Among 11 crystals that contain cadmium, we look for one whose transverse speed of sound comes to 1.417 km/s within 0.040 km/s, calculating the transverse speed of sound with r2SCAN in GPAW for one candidate after another. The table below gives the volume per atom of every candidate, taken from earlier calculations.

```
candidate    structure  volume per atom (Å³)
ZnCd2Se3          P3m1                 26.64
CdTe         rock salt                 27.95
ZnCdHgTe3         P3m1                 32.90
ZnCdHgSe3         P3m1                 26.96
ZnCdHgS3          P3m1                 23.59
HgCdSe2           P3m1                 29.29
Cd2Ge2AsP3          C2                 23.12
AlCdAsSe           R3m                 25.38
ZnCdHg2SeS3       Pmm2                 24.92
HgCdTe2         P6_3mc                 35.27
CdTe            P3_121                 31.19
```

Earlier results for crystals that contain cadmium show that those with a larger volume per atom mostly have a lower transverse speed of sound. This guides the choice among the candidates.

For the first candidate, ZnCdHg2SeS3, the transverse speed of sound is found to be 1.691 km/s. The value is above the target, and the next candidate is therefore CdTe (rock salt), whose volume per atom of 27.95 Å³ is larger. Its result is 1.823 km/s. Contrary to the rule of thumb, CdTe (rock salt) takes the result further from the target, which shows that the volume per atom is not the only factor at work. We continue the search all the same. As the last result is too high, we move to CdTe (P3_121), whose volume per atom is larger at 31.19 Å³, and obtain 1.705 km/s. Since the result exceeds the target, we turn to a larger volume per atom and take ZnCdHgTe3, with 32.90 Å³, which gives 1.609 km/s. This is too high, so a crystal with a larger volume per atom comes next: HgCdTe2, whose volume per atom is 35.27 Å³. It gives 1.444 km/s. The value lies within the tolerance, so this is the crystal the search was meant to find.